The question is which of 8 crystals that contain ruthenium has a volume per atom of 12.5 Å³, within 0.1 Å³. The volume per atom is calculated with SevenNet-l3i5 in SevenNet 0.13.0, one candidate at a time.

The search can draw on the mean atomic mass, which is known for every candidate:

| candidate | mean atomic mass (u) |
|---|---|
| FeRu2Sn (Heusler) | 94 |
| NaScRu2O6 (I-42m) | 37 |
| NbAgRu2 (Heusler) | 101 |
| SrCaRu2O6 (Imm2) | 43 |
| RuPbO3 (P6_3/mmc) | 71 |
| FeRu2Pb (Heusler) | 116 |
| SrRuO3 (I4/mcm) | 47 |
| NiRu (R-3m) | 80 |

For crystals that contain ruthenium, earlier results link a higher mean atomic mass with a larger volume per atom in most cases, which indicates where to look next.

The search opens with NaScRu2O6, at 11.3 Å³. Since the result falls short of the target, the next choice is SrRuO3, whose mean atomic mass of 47 u is higher. It yields 12.6 Å³. This crystal is the one sought, which ends the search after two runs.